Goal: a formation energy of −1.3206 eV/atom, within 0.1000 eV/atom, among 12 crystals of space group I4/m. Candidates are run singly with r2SCAN in GPAW 26.7.0.

Candidates and their mean atomic mass, known beforehand:

| candidate | mean atomic mass (u) |
|---|---|
| Rb2KScF6 | 37 |
| Sc4AlN5 | 28 |
| Zr4HfN5 | 61 |
| Sr2TiSnO6 | 44 |
| YAl4N5 | 27 |
| Nb5Te4 | 108 |
| Hf5S4 | 113 |
| Sc4InN5 | 36 |
| Mg2ZrSnO6 | 35 |
| Pd4Mo | 104 |
| CsNa2ScF6 | 34 |
| Hf5CN4 | 96 |

Among crystals of space group I4/m, a higher mean atomic mass has mostly gone with a higher formation energy in earlier results. The search uses this to choose candidates.

The search starts with Hf5CN4: formation energy is −1.7839 eV/atom. The value is too low. Hf5S4, whose mean atomic mass is higher at 113 u, gives −1.2656 eV/atom. This is close enough to −1.3206 eV/atom. The crystal sought has been found after two runs.